Adjusting pressure to reach a target minimum optical phonon frequency in LaAlO3 (cubic perovskite)

Target for this search: a minimum optical phonon frequency of 136.0 cm⁻¹ for LaAlO3 (cubic perovskite), within 2.0 cm⁻¹, set by choosing the pressure. The runs are done with MACE-MPA-0 in MACE 0.3.16. Runs are possible only at the following settings: 0, 3, 6, 9 and 12 GPa.

The search begins at 0 GPa, which gives 125.5 cm⁻¹. Too low at the extreme setting means the remaining settings are all on one side. The next run uses 6 GPa and returns 145.0 cm⁻¹.

Next, 3 GPa is chosen as the setting nearest to 3.2 GPa, where a straight line through the last two runs meets the target. It gives 135.9 cm⁻¹. The search is complete after three runs, since the value meets the tolerance.